Calculations with mBJ in VASP 6.6.1 are used to find the biaxial strain in the (100) plane at which the band gap of Si3Ge (P2/m) comes to 1.06 eV, allowing a deviation of 0.02 eV. All structures used here were first relaxed with r2SCAN. It should be understood that results can be obtained solely at -2.4, -1.6, -0.8 and 0 %.

The search begins at -1.6 %, where the value obtained is 0.93 eV.

Being too low, this value calls for a second run, since the direction of change cannot be inferred from one result. At -0.8 % the value is 1.05 eV. The deviation from the target is within the tolerance, and the search ends here.